Goal: among 8 crystals with the antifluorite structure, find one with an effective hole mass of 0.716 mₑ, within 0.020 mₑ. Effective hole mass is calculated one candidate at a time with PBEsol in Quantum ESPRESSO.

Band gap of the candidates, from earlier calculations:

| candidate | band gap (eV) |
|---|---|
| Li2Te | 2.31 |
| Li2Se | 2.81 |
| Na2Te | 2.01 |
| Na2Se | 1.99 |
| Be2C | 1.08 |
| Mg2C | 0.69 |
| Li2O | 4.89 |
| Li2S | 3.21 |

For crystals with the antifluorite structure, a larger band gap has mostly gone with a larger effective hole mass in earlier results. That trend steers the selection.

Run 1, Na2Te: 0.618 mₑ. The result is below target, so Li2Te, with a larger band gap of 2.31 eV, is next. It gives 0.448 mₑ. Against expectation, Li2Te lands further from the target. So band gap is not the only factor. Result too low. Next candidate Li2S, band gap 3.21 eV, larger than before. Result 0.698 mₑ. This crystal meets the target within tolerance. The search stops here.